### Target electron affinity in films with (11-20) faces: candidate search

The question is which of 10 films with (11-20) faces reaches an electron affinity of 2.23 eV within 0.08 eV. Calculations with SCAN in VASP address one candidate at a time. Structures: relaxed with PBE prior to these calculations. Band gap from earlier calculations, by candidate:

| candidate | crystal structure | film | band gap (eV) |
|---|---|---|---|
| GaInSbAs(11-20) | P3m1 | 8.7 Å | 1.10 |
| MgAlGaO4(11-20) | R3m | 7.9 Å | 2.84 |
| Sc3AlN4(11-20) | R-3m | 7.8 Å | 0.57 |
| Al2BAs3(11-20) | P3m1 | 7.7 Å | 1.10 |
| Al2Ga3As3P2(11-20) | R3m | 4.0 Å | 2.05 |
| Ga2In3Sb2As3(11-20) | R3m | 8.8 Å | 0.89 |
| BN(11-20) | wurtzite | 5.1 Å | 4.49 |
| AlN(11-20) | wurtzite | 9.4 Å | 3.44 |
| SiC(11-20) | P-6m2 | 10.8 Å | 0.81 |
| YAlO3(11-20) | R-3c | 10.6 Å | 4.55 |

The choice relies on earlier results for films with (11-20) faces: where the band gap is larger, the electron affinity is mostly smaller.

Starting with BN(11-20), the calculation gives 2.37 eV.

Above target. YAlO3(11-20), whose band gap is larger at 4.55 eV, gives 2.22 eV.

This crystal satisfies the search for 2.23 eV. Total: two runs.